At which pressure does the lattice parameter c of Sn2TeS (P4/mmm) reach 6.08 Å, within 0.01 Å? I answer this question with MACE-MPA-0 calculations in MACE 0.3.16. I can only run the calculation at the following settings: 0, 0.5, 1 and 2 GPa.

The first run, at 0 GPa, gives 6.16 Å.
My result is too high at this point. Since pressure usually shortens the lattice parameters, the next setting should be 0.5 GPa. It gives 6.14 Å.
Fitting a straight line through the two latest runs, I estimate 2.00 GPa. At 2 GPa, the closest setting available, the value is 6.08 Å.
The result is close enough to the target, so I end the search after three runs.